This part of the data set records a search for the biaxial strain in the (0001) plane that brings the minimum direct gap of MgZnTe2 (P3m1) to 1.30 eV, to within 0.01 eV, using calculations with PBEsol in VASP. Runs can be carried out at -1.6, -0.8, 0, +0.8 and +1.6 % and at no other settings.

The search begins at 0 %, where the result is 1.26 eV. Being too low, this first value calls for a second run to find the direction. At +1.6 % the result is 1.15 eV. A linear estimate from the last two runs places the target near −0.58 %, so the next run is made at the nearest available setting, −0.8 %. It yields 1.30 eV. That result lies close enough to the target of 1.30 eV, and no further runs were needed.